We search 13 films that contain oxygen for a work function of 2.1 eV, within 0.1 eV, calculating one candidate at a time with PBEsol in the unnamed plane-wave code. Earlier calculations give the mean nearest-neighbour distance for every candidate, as shown in the following table.

```
candidate          crystal structure                     film  mean nearest-neighbour distance (Å)
TiTa2NbO8(010)                  Imm2                    3.4 Å                                1.949
Sc6In2O(111)                   Fm-3m                   10.3 Å                                2.401
Zr13Ti2O10(10-11)                  –  12 Å, Ti at the surface                                2.161
MoO2(110)                   fluorite                    8.7 Å                                2.056
HfVO4(010)                      Cmmm                    6.6 Å                                1.901
NbVO4(010)                    P2_1/c                    9.4 Å                                1.887
InCuO2(11-20)                   P3m1                    5.1 Å                                1.985
Ba6NO3F2(010)                   C2/m                   17.6 Å                                2.619
TaVO4(010)                      Cmmm                   13.3 Å                                1.946
MoGeO2(11-20)                   R-3m                    4.2 Å                                2.047
Ti2Nb2SO7(100)                     –   13 Å, S at the surface                                1.971
CdCoO2(10-10)                   R-3m                    5.3 Å                                1.993
CsSeO4(001)                 I4_1/amd                    3.6 Å                                1.944
```

Since earlier results for films that contain oxygen mostly pair a larger mean nearest-neighbour distance with a smaller work function, the candidates are chosen accordingly.

For the first candidate, HfVO4(010), the work function comes out as 5.0 eV. This lies above the target. With its larger mean nearest-neighbour distance of 2.161 Å, Zr13Ti2O10(10-11) is calculated next and gives 3.1 eV. Above the target, the search moves to a larger mean nearest-neighbour distance and takes Sc6In2O(111) (2.401 Å). This gives 3.9 eV. Against the rule of thumb, the value for Sc6In2O(111) departs from the target. The mean nearest-neighbour distance is therefore only a partial guide, and the search continues. Being above the target, this calls for a larger mean nearest-neighbour distance. Ba6NO3F2(010), at 2.619 Å, gives 2.1 eV. With a result inside the tolerance, this is the crystal sought, found after four runs.